**Finding the biaxial strain in the (001) plane that gives ZrHfO4 (P2_1) a chosen band gap**

Target: a band gap of 3.674 eV for ZrHfO4 (P2_1), within 0.010 eV. The setting to vary is the biaxial strain in the (001) plane. All runs use PBEsol in VASP. The search is limited to -3.6, -2.4, -1.2 and 0 %. Runs cannot be made at any other setting.

The search starts at −2.4 %. The result is 3.764 eV. The value is above the target. One run does not show which way to go. So a second run is made at −3.6 %, giving 3.894 eV.

A linear estimate from the last two runs points to about −1.6 %. The closest setting that can be used is −1.2 %. The result there is 3.702 eV. The target is still ahead in the same direction. The next setting is 0 %. It yields 3.677 eV. The run at 0 % gives 3.677 eV. That meets the target of 3.674 eV. The search took four runs.

This table repeats each run described above. The rows keep the original order.

| strain (%) | band gap (eV) |
|---|---|
| −2.4 | 3.764 |
| −3.6 | 3.894 |
| −1.2 | 3.702 |
| 0 | 3.677 |